Finding the share of Ga replaced by Al that gives ZnGaTlO4 (R3m) the wanted band gap

For ZnGaTlO4 (R3m), I look for the share of Ga replaced by Al that brings the band gap to 1.85 eV, with a tolerance of 0.03 eV. Each run is an HSE06@PBE calculation in GPAW. Before these calculations, I relaxed the crystal structures with PBE. For this question, I am limited to 0, 33.3, 66.7 and 100 %.

The first run, at 66.7 %, gives 2.20 eV.
That is too high, and a single run does not tell me which way to go, so I make a second run at 33.3 %. It gives 2.03 eV.
The change was in the right direction, though not large enough. A run further on, at 0 %, yields 1.83 eV.
This is within the tolerance, so the search ends here.
If I interpolate between the runs, the value of exactly 1.85 eV lies at about 3.3 %.